### Matching a required Young's modulus within a set of crystals that contain gallium

The task: among 15 crystals that contain gallium, find one with a Young's modulus of 49.7 GPa, give or take 10.0 GPa. Each candidate is calculated separately with r2SCAN, using the unnamed plane-wave code.

From earlier calculations we already know the mean nearest-neighbour distance of every candidate:

```
candidate,structure,mean nearest-neighbour distance (Å)
GaAlN2,P3m1,1.91
AlGa5SbAs5,P3m1,2.47
Y3GaN4,P-43m,2.12
GaAlAs2,P3m1,2.45
AlGa2In3As3P3,P31m,2.48
Sc3GaN4,Pmmm,2.20
Al3GaO6,R-3,1.86
GaAlSb2,P3m1,2.66
HfZn3Ga3,R-3m,2.75
GaN,rock salt,2.11
ScGaN2,P4/mmm,2.19
GaAlP2,P3m1,2.36
GaInCdTe4,I-4,2.70
BaAlGa,P-6m2,2.94
MgGa2Te2Se2,C2,2.51
```

For crystals that contain gallium, earlier results show the mean nearest-neighbour distance and the Young's modulus mostly moving in opposite directions, so a larger mean nearest-neighbour distance suggests a lower Young's modulus. That guides our choice.

Starting with Al3GaO6, we get 317.3 GPa.

Since the result exceeds the target, the next candidate has a larger mean nearest-neighbour distance. This is MgGa2Te2Se2 (2.51 Å), which gives 47.8 GPa.

This crystal meets the target, and we have found it after two runs.